**Setting the mean nearest-neighbour distance of MoP (WC type) by pressure**

For MoP (WC type), I searched for the pressure that gives a mean nearest-neighbour distance of 2.410 Å, within 0.002 Å. The runs used PBE in VASP 6.6.1. Any run would have to use one of 0, 4, 8 and 16 GPa.

Starting at 0 GPa, I got 2.459 Å. Right now the value is too high. Since pressure usually brings the atoms closer together, I moved to 8 GPa. The value there is 2.432 Å. A straight line through the last two runs reaches the target at about 14.5 GPa. The nearest available setting is 16 GPa, which gives 2.410 Å. That result meets the target within the tolerance. No further runs are needed.